### Biaxial strain in the (001) plane required for a specified volume per atom in ZrTiGe2 (Amm2)

Target: a volume per atom of 17.90 Å³ for ZrTiGe2 (Amm2), tolerance 0.04 Å³. Variable: biaxial strain in the (001) plane. Calculations: PET-MAD-S 1.6 in UPET. Calculations can be carried out for -2, -1, 0, +1 and +2 % only, and at no other setting.

Starting at 0 %, the calculation gives 17.51 Å³.

The current value is too low. Since stretching a crystal usually gives it more volume, the next run uses +2 %. It gives 17.88 Å³.

The target of 17.90 Å³ is met within tolerance, and the search stops here.